Finding the pressure that gives NiPt (P4/mmm) the wanted lattice parameter c

To find out at which pressure the lattice parameter c of NiPt (P4/mmm) equals 3.5147 Å within 0.0040 Å, a series of PBEsol runs was made in VASP 6.6.1. We only have calculations at 0, 4, 8 and 16 GPa, so those are the settings to choose from.

We start at 0 GPa, which gives 3.5460 Å. The value so far is too high. Since pressure usually shortens the lattice parameters, the next setting to try is 4 GPa, which gives 3.5233 Å.

Still short of the target, though moving the right way. Going on to 16 GPa gives 3.4644 Å. The results at 4 GPa and 16 GPa bracket the target, so 8 GPa is next. It gives 3.5023 Å. Neither 4 GPa nor 8 GPa gives a result within the tolerance, although the target of 3.5147 Å lies between them and no setting sits in between. The best available is 4 GPa, which gives 3.5233 Å. Drawing a straight line between the two results, the target would be reached at roughly 5.6 GPa.

Below is every run from this entry, sorted by when it was made.

| pressure (GPa) | c (Å) |
|---|---|
| 0 | 3.5460 |
| 4 | 3.5233 |
| 16 | 3.4644 |
| 8 | 3.5023 |